Search over biaxial strain in the (001) plane for the band gap of HfSnO4 (Cmmm)

The question was at which biaxial strain in the (001) plane the band gap of HfSnO4 (Cmmm) reached 2.77 eV, within 0.01 eV. It was answered with r2SCAN calculations in VASP 6.6.1. Before these calculations, all structures had been relaxed with PBEsol. Runs were available for 0, +1, +2 and +3 %, and only for these.

At 0 %, the starting point, the result was 3.04 eV. The first run used a setting at one end of the range and gave a value that was too high. The search therefore moved to the only side left and tried +2 %, which gave 2.86 eV.

A straight line through the last two runs reached the target at about +3.0 %. The nearest available setting was +3 %, which gave 2.77 eV. This was within the tolerance, and the search ended after three runs.